### Looking among crystals of space group P-62m for a given density

The target is a density of 3.7 g/cm³, within 0.2 g/cm³, and the candidates are 13 crystals of space group P-62m. Calculations with PBE in the unnamed plane-wave code are run for one of them at a time. The mean atomic mass is already known for each candidate, as listed below.

| candidate | mean atomic mass (u) |
|---|---|
| GaH6 | 10.8 |
| MoTe5 | 122.3 |
| Cd3S5 | 62.2 |
| RhMo5 | 97.1 |
| Bi2Se3 | 131.0 |
| NaPd | 64.7 |
| Li3F | 10.0 |
| HfH8 | 20.7 |
| Be5Ir | 39.5 |
| YSb5Se2 | 107.0 |
| Al3H2 | 16.6 |
| Mg | 24.3 |
| Si5C | 25.4 |

In earlier results for crystals of space group P-62m, the mean atomic mass and the density mostly rise together: a higher mean atomic mass tends to come with a higher density. This informs which candidate we take.

For YSb5Se2, the first candidate, the density is 5.6 g/cm³.

The result exceeds the target. Next comes Cd3S5, with a lower mean atomic mass of 62.2 u, and it gives 3.8 g/cm³.

So this is the crystal in question, and no further candidates need to be checked.